This example shows how to search 12 crystals of space group C2 for a transverse speed of sound of 3.53 km/s, to within 0.10 km/s, by calculating the transverse speed of sound of one candidate at a time with MACE-MPA-0 in MACE.

Here is the volume per atom of each candidate, as found in earlier calculations.

| candidate | volume per atom (Å³) |
|---|---|
| Li2ZnSiSe2S2 | 21.17 |
| ZrHf5O2 | 17.31 |
| TaNb3Ga4O16 | 11.08 |
| Zr6HfGeO16 | 11.59 |
| AuPtSn6Bi2 | 26.58 |
| Co3NiCu4 | 11.44 |
| SiGe7Sn2C10 | 12.85 |
| Si3Ge3N8 | 10.72 |
| TiTa2Si4Ge2 | 14.85 |
| Si3SeO8 | 15.09 |
| ZnAu2SiSe2S2 | 23.00 |
| Al5BO | 17.57 |

For crystals of space group C2, earlier results suggest that the transverse speed of sound is mostly lower where the volume per atom is larger. This is our guide in choosing the next candidate. Our first calculation is for TiTa2Si4Ge2, and it gives 3.99 km/s. Since the value is too high, we look for a larger volume per atom. ZrHf5O2 has 17.31 Å³, and its result is 2.26 km/s. A straight line through the last two results puts the target at a volume per atom of about 15.50 Å³. Of the crystals left, Si3SeO8 comes nearest, with 15.09 Å³, and it gives 3.48 km/s. That is close enough to the target of 3.53 km/s, so the search ends with this crystal.